# Matching a wanted effective hole mass among crystals that contain boron

Which of 15 crystals that contain boron has an effective hole mass of 0.41 mₑ, within 0.04 mₑ? We calculate the effective hole mass for one candidate at a time, with GLLB-SC in GPAW. These calculations start from structures that were already relaxed with PBE. For each candidate, the band gap comes from earlier calculations. They are listed here.

```
candidate   structure  band gap (eV)
Ga4B3P7            Cm           1.18
AlB2P3           P3m1           0.73
B6Sb             R-3m           2.88
ScBN2          Pna2_1           3.54
ScAl4BN6         P3m1           4.46
BN           wurtzite           7.76
Sc4Ga3BN8          Pm           3.31
GaBP2            P3m1           0.79
Ga2B3P2N3          Cm           1.85
AlGaBN3          P3m1           4.91
Ba2MgB6O12        R-3           9.03
ScGa2BN4           Pm           3.57
Al5BN6           P3m1           5.99
Ga2B3As2N3         Cm           0.99
ScGa2BP4           Pm           1.42
```

Earlier results give a useful hint, at least for crystals that contain boron. The band gaps and effective hole masses mostly move together. So a candidate with a larger band gap likely has a larger effective hole mass. The first candidate is Ba2MgB6O12. Its effective hole mass comes out at 3.60 mₑ. The result is above the target. We turn to a crystal with a smaller band gap: AlB2P3, at 0.73 eV. Its result is 0.38 mₑ. That is close enough to 0.41 mₑ. The search among the crystals ends here.